Pressure required for a target volume per atom of CdSe (zinc blende)

At which pressure does the volume per atom of CdSe (zinc blende) reach 26.269 Å³, within 0.100 Å³? Calculations with Stillinger-Weber in LAMMPS 22 Jul 2025 answer this. Calculations are available only at 0, 1.5, 3 and 4.5 GPa.

First run: 1.5 GPa, with 26.945 Å³. The value so far is too high. Since pressure lowers the volume per atom, the next setting is 3 GPa, which gives 26.278 Å³. The target 26.269 Å³ is met within the tolerance, which ends the search after two runs.